Aim of these runs: find the biaxial strain in the (001) plane at which the volume per atom of Ba2CaTi3O9 (P4/mmm) comes to 12.93 Å³ within 0.01 Å³. Method: SevenNet-0, program: SevenNet 0.13.0. The settings available to me are 0, +0.5, +1 and +1.5 %, and no others.

The first setting I try is 0 %. Result: 12.68 Å³.

The last result is too low, and stretching a crystal usually gives it more volume. I therefore chose +0.5 % as the next setting. Result: 12.76 Å³.

Taking the last two points as a straight line puts the target at roughly +1.56 %, so I go to +1.5 %, the nearest setting. It gives 12.93 Å³.

The result matches the target of 12.93 Å³ closely enough, so I end the search.

Table of all runs so far, in the order made:

```
strain (%)  volume per atom (Å³)
0                          12.68
0.5                        12.76
1.5                        12.93
```